Which of 10 crystals that contain oxygen has a density of 13.4 g/cm³, within 0.1 g/cm³? To answer this, I calculated the density of one candidate after another with PBEsol in VASP.

Each candidate's mean atomic mass is known in advance, as shown in the table below.

```
candidate  structure  mean atomic mass (u)
ZnO             Cmcm                 40.69
ZnCdO2          P3m1                 52.45
La2Y4O9         C2/m                 51.83
NiO         P4_2/mnm                 37.35
PbO2        I4_1/amd                 79.73
CO2            I-42d                 14.67
Mg3Cd5O8        R-3m                 47.68
MnO        rock salt                 35.47
SnO2            R-3m                 50.24
AuIrO2          R-3m                105.30
```

In earlier results for crystals that contain oxygen, the ones whose mean atomic mass is higher mostly have a density that is higher. This trend, which I apply only within crystals that contain oxygen, guided the choice.

The density of La2Y4O9, the first candidate, is 6.1 g/cm³.

The value is below the target. Moving to a higher mean atomic mass, I calculated AuIrO2, whose mean atomic mass is 105.30 u, and found 13.4 g/cm³.

With this result, the crystal meets the target value 13.4 g/cm³, and no further candidates were needed.